YNbO4 (Cmmm), band gap. Want 3.540 eV, within 0.006 eV. Will scan pressure. G0W0@PBE calculations in ABINIT. Before these runs, all structures were relaxed with PBE. The available settings are 0, 2.5, 5 and 7.5 GPa. Nothing in between can be run.

Run 1, at 0 GPa, gives 3.499 eV. The first run used the setting at one end of the range. Its value was too low. Only settings on one side are left, so 5 GPa is next. It gives 3.574 eV.

From a straight line through the last two results: about 2.7 GPa. Nearest setting, 2.5 GPa, gives 3.537 eV. This meets the target of 3.540 eV. Done after three runs.